# Search over strain along [001] under uniaxial stress for a target volume per atom of Si8GeSn3 (Cm)

This search looked for the strain along [001] under uniaxial stress that brought the volume per atom of Si8GeSn3 (Cm) to 24.98 Å³, within 0.02 Å³, using PBEsol calculations in VASP. Runs were possible only at -2.25, -1.5, -0.75 and 0 %.

The search began at 0 %, which gave 25.09 Å³. The value so far was too high. Since stretching a crystal usually gives it more volume, the next run used -1.5 %, which gave 24.88 Å³. A linear estimate from the last two runs put the target at about -0.79 %, so the next run was at -0.75 %, the closest setting available. It gave 24.99 Å³. That value was close enough to 24.98 Å³, and the search stopped there, having taken three runs.